Matching a set density within a group of crystals with the Heusler structure

Which of 11 crystals with the Heusler structure has a density of 14.5 g/cm³, within 0.2 g/cm³? The density is calculated with r2SCAN+rVV10 in VASP 6.6.1, one candidate at a time.

Already available for all candidates is the mean atomic mass:

```
candidate	mean atomic mass (u)
Li2AgAu	79.68
Co2CuSn	75.03
AlRu2Mo	81.27
TaAlOs2	147.10
ZrZnIr2	135.26
Lu2MgTa	138.80
VAlOs2	114.60
NbAlOs2	125.09
Li2AuPd	79.32
Al2AuPd	89.34
TiCo2Ge	59.59
```

The choice is guided by earlier results for crystals with the Heusler structure: a higher mean atomic mass mostly means a higher density.

Start with TiCo2Ge: 8.1 g/cm³. Too low, hence NbAlOs2, with mean atomic mass 125.09 u, which is higher. It gives 13.9 g/cm³. A linear estimate places the target near a mean atomic mass of 131.87 u. Of the remaining candidates, ZrZnIr2 (135.26 u) is closest and yields 14.4 g/cm³. This matches 14.5 g/cm³ within the tolerance, so this crystal is the one looked for.